Screening crystals of space group P4/mmm by net spin moment per atom

Target: a net spin moment per atom of 1.18 μB, within 0.06 μB. Candidates: 11 crystals of space group P4/mmm. Method: PBE in FLEUR MaX-R8.1, one candidate per run. The geometries used here were relaxed with LDA in an earlier step. Earlier calculations provide these densities of states near the Fermi level for the candidates:

```
candidate   DOS within 0.2 eV of the Fermi level (states/eV per atom)
TiMnPb2O6                                                       0.116
MnFe3                                                           0.987
MnIr                                                            0.921
MnAl2Ni                                                         0.420
In2CoNi                                                         0.536
Mn6ZnGeC2                                                       0.721
Fe2Pd4SiGe                                                      0.933
FeCo2Ni                                                         0.932
Fe2CoNi                                                         1.130
Fe2Ni4SiGe                                                      1.084
FePd                                                            0.579
```

In earlier results for crystals of space group P4/mmm, those with a higher density of states near the Fermi level mostly have a larger net spin moment per atom. The choice of candidate follows this trend.

For Fe2Pd4SiGe, the first candidate, the net spin moment per atom comes out as 0.73 μB.

Below the target. Next is Fe2CoNi, whose density of states near the Fermi level is higher at 1.130 states/eV per atom, giving 1.91 μB.

By a linear estimate from the last two results, the target lies near a density of states near the Fermi level of 1.008 states/eV per atom. The closest candidate left is MnFe3 (0.987 states/eV per atom), which yields 1.74 μB.

The search closes here. From the results and the rule used to pick candidates, the wanted density of states near the Fermi level lies between 0.933 states/eV per atom and 0.987 states/eV per atom, and none of the untried crystals has a value in that range. Closest so far: Fe2Pd4SiGe, with 0.73 μB.